Which strain along [111] under uniaxial stress brings the uniaxial stress of SrSnO3 (cubic perovskite) to -4.41 GPa within 0.40 GPa? Runs with rigid-ion Morse in LAMMPS answer this. The available settings are -2, -1, +1 and +2 %. No other settings can be run.

Starting at +1 % yields 2.21 GPa.

The value so far is too high. Since more stretching needs more tensile stress, the next setting is -1 %. It gives -2.25 GPa.

A straight line through the last two points gives about -2.0 %. The nearest available setting is -2 %. It yields -4.55 GPa.

The result meets the tolerance. We stop here.